Here it is shown how one of 8 crystals that contain tantalum can be found with a Debye temperature within 10 K of 718 K. Each calculation is made with PET-OMat-S in UPET and covers a single candidate.

The table below gives the known mean atomic mass of all candidates.

| candidate | mean atomic mass (u) |
|---|---|
| Ta2NbAl9 (Fmmm) | 58.14 |
| Ta2VMo3 (P4/mmm) | 116.78 |
| TiTaNb2C2 (P3m1) | 73.11 |
| TaNb2CN2 (P3m1) | 67.80 |
| ZrTaSi2 (P4/mmm) | 82.09 |
| ZrTaC (P3m1) | 94.73 |
| TaNb2V3N6 (P-6) | 50.30 |
| TaSi4C5 (P3m1) | 35.33 |

From earlier results it is known that, for crystals that contain tantalum, the Debye temperature is mostly lower when the mean atomic mass is higher. This rule, which is limited to crystals that contain tantalum, is followed here.

1. First, TaNb2V3N6 is calculated, and a value of 667 K is found.
2. The result lies below the target. For this reason TaSi4C5 is taken next, as its mean atomic mass is lower (35.33 u). A value of 721 K is obtained.

With this crystal the target is reached, so no further candidates need to be calculated.